To find, among 10 iron-doped crystals, the one with a change in volume per atom of 2.115 %, within 0.020 %, I calculated the candidates one by one using MACE-MPA-0+D3(BJ) in MACE.

The table below lists the distance to the site's neighbours of each candidate, taken from earlier calculations.

<table>
<tr><th>candidate</th><th>crystal structure</th><th>defect</th><th>mean distance to neighbours (Å)</th></tr>
<tr><td>WMoSe4</td><td>P-6m2</td><td>Fe-doped, cell of 24 atoms</td><td>2.4124</td></tr>
<tr><td>MoSeS</td><td>P-3m1</td><td>Fe-doped, cell of 36 atoms</td><td>2.3072</td></tr>
<tr><td>Ga3Te2Se</td><td>C2/m</td><td>Fe-doped, cell of 36 atoms</td><td>2.4851</td></tr>
<tr><td>MoS2</td><td>P6_3/mmc</td><td>Fe-doped, +1% biaxial strain in the (0001) plane, cell of 24 atoms</td><td>2.2929</td></tr>
<tr><td>WMoSeS3</td><td>P3m1</td><td>Fe-doped, cell of 24 atoms</td><td>2.2909</td></tr>
<tr><td>W2Mo2Se5S3</td><td>P3m1</td><td>Fe-doped, cell of 36 atoms</td><td>2.3595</td></tr>
<tr><td>Ga4Te3S</td><td>Cm</td><td>Fe-doped, cell of 32 atoms</td><td>2.5064</td></tr>
<tr><td>Mg2SiSnO6</td><td>R3</td><td>Fe-doped, cell of 40 atoms</td><td>1.9774</td></tr>
<tr><td>Al2Ga3As5</td><td>R3m</td><td>Fe-doped, cell of 30 atoms</td><td>2.3739</td></tr>
<tr><td>Co8Si7Ge</td><td>R3</td><td>Fe-doped, cell of 32 atoms</td><td>2.5096</td></tr>
</table>

Earlier results for iron-doped crystals show that those with a larger distance to the site's neighbours mostly have a smaller change in volume per atom, and I used this to guide the choice. The search began with Fe-doped W2Mo2Se5S3, at 0.125 %. That is too low, so next I took a crystal with a smaller distance to the site's neighbours: Fe-doped Mg2SiSnO6, whose distance to the site's neighbours is 1.9774 Å. It gave 2.120 %. That makes this crystal the one being looked for, and the search stops here.